**Biaxial strain in the (0001) plane required for a specified volume per atom in CoCu6Pt (P-6m2)**

This memo records a search for the biaxial strain in the (0001) plane at which CoCu6Pt (P-6m2) has a volume per atom of 12.65 Å³, within 0.02 Å³, using PBE in VASP 6.6.1. Calculations can be carried out for -1.5, -0.75, 0, +0.75 and +1.5 % only, and at no other setting.

A first calculation at 0 % returns 12.46 Å³. The current value is too low. Since stretching a crystal usually gives it more volume, the next run uses +0.75 %. It gives 12.58 Å³. Drawing a straight line through the last two points puts the target near +1.19 %. The run at +1.5 %, the closest available setting, gives 12.70 Å³. The results for the adjacent settings +0.75 % and +1.5 % enclose 12.65 Å³, yet each lies outside the tolerance. The closest result belongs to +1.5 % and amounts to 12.70 Å³. Joining the two results by a straight line gives an estimate of about +1.19 % for the target.